**Tuning the density of Al2NiPt (P2_1) through the biaxial strain in the (010) plane**

The aim of this part is to find the biaxial strain in the (010) plane at which the density of Al2NiPt (P2_1) reaches 9.409 g/cm³, to within 0.020 g/cm³, using PBE calculations in CP2K 2026.2. Only the settings -1.6, -0.8, 0, +0.8 and +1.6 % were available for the runs.

The first run, at −1.6 %, gives 9.489 g/cm³. It is known that stretching a crystal usually lowers its density. As the current value was too high, this pointed towards 0 %, and that run returned 9.311 g/cm³.

The last two runs give a straight line that meets the target at roughly −0.88 %, and the run at the closest available setting, −0.8 %, gives 9.400 g/cm³. This value is sufficiently close to the target, and so no further runs were needed.

The following table brings together each of these runs, listed in the order they were done.

| strain (%) | density (g/cm³) |
|---|---|
| −1.6 | 9.489 |
| 0 | 9.311 |
| −0.8 | 9.400 |